Target: a transverse speed of sound of 4.440 km/s, within 0.070 km/s, among 11 crystals that contain nitrogen. Candidates were calculated one by one with PET-OMat-S in UPET 0.3.1. Known values of the mean atomic mass for the candidates are as follows.

```json
[
  {"candidate": "YZnSiN3", "structure": "Cc", "mean atomic mass (u)": 37.40},
  {"candidate": "In5As4N", "structure": "I-4m2", "mean atomic mass (u)": 88.78},
  {"candidate": "Hf5CN4", "structure": "I4/m", "mean atomic mass (u)": 96.05},
  {"candidate": "AlN", "structure": "rock salt", "mean atomic mass (u)": 20.49},
  {"candidate": "Sc2Al2GaN5", "structure": "Imm2", "mean atomic mass (u)": 28.36},
  {"candidate": "ZrV3N4", "structure": "Cmmm", "mean atomic mass (u)": 37.51},
  {"candidate": "Al8SiCS2N4", "structure": "Amm2", "mean atomic mass (u)": 23.51},
  {"candidate": "TiCrCN", "structure": "Pmmm", "mean atomic mass (u)": 31.47},
  {"candidate": "AlBAsN", "structure": "P3m1", "mean atomic mass (u)": 31.68},
  {"candidate": "NbMoCN", "structure": "P3m1", "mean atomic mass (u)": 53.72},
  {"candidate": "Zr3HfN4", "structure": "Pm-3m", "mean atomic mass (u)": 63.52}
]
```

Among earlier results for crystals that contain nitrogen, those with a higher mean atomic mass mostly have a lower transverse speed of sound, which guides the choice here.

Starting with YZnSiN3, we obtain 3.740 km/s. The value is too low, so the next candidate, AlN, has a lower mean atomic mass (20.49 u). It yields 6.811 km/s. From the last two runs, a linear estimate points to a mean atomic mass of about 33.55 u. AlBAsN, with 31.68 u, is closest among the rest and yields 4.798 km/s. No crystal was found. On the evidence gathered and the rule steering the search, the mean atomic mass ought to lie between 31.68 u and 37.40 u, and no untried candidate has a mean atomic mass in that range. The best result was AlBAsN's, at 4.798 km/s.